## Target mean nearest-neighbour distance for BiSb3Te4Se2 (Imm2): search over pressure

The search looks for the pressure that brings the mean nearest-neighbour distance of BiSb3Te4Se2 (Imm2) to 2.9968 Å within 0.0007 Å, using PET-MAD-S 1.6 calculations in UPET 0.3.1. The available settings are 0, 0.5, 1 and 1.5 GPa. Runs at other settings are not possible.

Run 1 at 0 GPa: 3.0015 Å. So far the value is too high. Given that pressure usually brings the atoms closer together, 0.5 GPa is run next and produces 2.9968 Å. That is close enough to 2.9968 Å, and no further runs are made.